**Adjusting the biaxial strain in the (100) plane to set the mean nearest-neighbour distance of Zr2Se3S (Cm)**

In this section, the biaxial strain in the (100) plane was sought at which the mean nearest-neighbour distance of Zr2Se3S (Cm) reached 2.617 Å to within 0.001 Å. The runs were made with PBE+D3(BJ) in GPAW 26.7.0. Only the settings -0.5, 0, +0.5 and +1 % were open to calculation.

Starting at 0 %, the calculation gave 2.614 Å. Because stretching a crystal usually moves its atoms apart, and the value up to this point was too low, +1 % was taken as the next setting. It yielded 2.621 Å. The last two runs, joined by a straight line, pointed to about +0.43 %. The next run was therefore made at +0.5 %, the nearest setting available, and gave 2.617 Å. The result was therefore close enough to the target of 2.617 Å, and no further runs were made.